**Crystals of two elements: selection by mean nearest-neighbour distance**

Calculations with PW91 in ABINIT 10.8.3, made for one candidate at a time, are used to identify which of 9 crystals of two elements has a mean nearest-neighbour distance of 1.573 Å, within 0.030 Å.

Known values of the mean atomic mass for all candidates appear in the table below.

| candidate | mean atomic mass (u) |
|---|---|
| NaH (rock salt) | 12 |
| AgMo (Cmmm) | 102 |
| ScN (rock salt) | 29 |
| GeO2 (P4_2/mnm) | 35 |
| HfOs (CsCl type) | 184 |
| BN (wurtzite) | 12 |
| Si3Sn5 (P-43m) | 85 |
| ZnO (wurtzite) | 41 |
| Ta2C (CdI2 type) | 125 |

Guided by earlier results for crystals of two elements, in which a higher mean atomic mass mostly came with a larger mean nearest-neighbour distance, the search picks its candidates accordingly. The search starts with AgMo, whose mean nearest-neighbour distance is found to be 2.664 Å. This is too high, so a crystal with a lower mean atomic mass comes next: BN, whose mean atomic mass is 12 u. It gives 1.566 Å. The result matches the target of 1.573 Å within the tolerance, so this is the crystal that was looked for.